Which of 12 lead-doped crystals that contain tellurium has a change in volume per atom of 1.7 %, to within 0.1 %? We calculate the change in volume per atom with PBEsol in VASP, one candidate at a time.

Below is the distance to the site's neighbours of each candidate, taken from earlier calculations.

```
candidate  crystal structure                                                               defect  mean distance to neighbours (Å)
AlInTe3                  R-3                                           Pb-doped, cell of 30 atoms                            3.056
Zn2Cd3Te5                R3m                                           Pb-doped, cell of 30 atoms                            3.042
AuSbTe2                  R3m                                           Pb-doped, cell of 28 atoms                            3.084
KLiTe                 P4/nmm  Pb-doped, +1.5% biaxial strain in the (001) plane, cell of 24 atoms                            3.147
GaInTe2                 R-3m                                           Pb-doped, cell of 28 atoms                            3.132
ScCuTeS                 Pmm2                                           Pb-doped, cell of 32 atoms                            2.658
AlAuTe2                  R3m                                           Pb-doped, cell of 28 atoms                            3.101
ZrTe               NiAs type                                           Pb-doped, cell of 36 atoms                            3.067
AlCuTe2                 R-3m                                           Pb-doped, cell of 28 atoms                            3.019
AlAgTe2                 P3m1                                           Pb-doped, cell of 36 atoms                            3.030
InMo3Te3              P6_3/m                                           Pb-doped, cell of 28 atoms                            3.451
La4InTe3              I4/mmm                                           Pb-doped, cell of 32 atoms                            3.219
```

To choose the next candidate, we use a trend seen in earlier results for lead-doped crystals that contain tellurium: where the distance to the site's neighbours is larger, the change in volume per atom is mostly smaller.

1. The first candidate is Pb-doped GaInTe2, and its change in volume per atom comes out as 1.3 %.
2. The result is below the target. We therefore try Pb-doped AuSbTe2, with a smaller distance to the site's neighbours of 3.084 Å, and obtain 2.7 %.
3. By a straight-line estimate, we want a distance to the site's neighbours of about 3.118 Å. The remaining candidate closest to this is Pb-doped AlAuTe2, at 3.101 Å, and it gives 1.6 %.

The search is finished, since this crystal comes close enough to 1.7 %. It took three runs.